We look for the biaxial strain in the (001) plane that gives MgZn2O3 (Imm2) an in-plane stress of 1.293 GPa, within 0.100 GPa. Each run is an LDA calculation in SIESTA. Pick the setting from this list: -1.6, -0.8, +0.8 and +1.6 %. Other values cannot be run.

At -1.6 %, the first run gives -1.614 GPa.

With +0.8 % we get 0.677 GPa. We chose this setting because the last value was too low and more stretching needs more tensile stress.

A linear estimate from the last two runs gives about +1.45 %. The nearest setting available is +1.6 %. There we get 1.238 GPa.

This lies within the tolerance. The search took three runs.

All runs are collected in the following table, in the order in which they were made.

```
strain (%)  in-plane stress (GPa)
-1.6                       -1.614
0.8                         0.677
1.6                         1.238
```